For MgZnO2 (P3m1), we look for the biaxial strain in the (0001) plane that brings the mean nearest-neighbour distance to 1.957 Å, allowing a deviation of 0.001 Å, and we do so by running WC calculations in GPAW 26.7.0. We should keep in mind that runs are possible only at -2, -1, 0, +1 and +2 %.

The first run, at 0 %, gives 1.972 Å. To correct a value that is too high, we use the fact that stretching a crystal usually moves its atoms apart. It points to -2 % as the next setting, for which we find 1.957 Å. The result therefore lies close enough to the target of 1.957 Å, and we stop after two runs.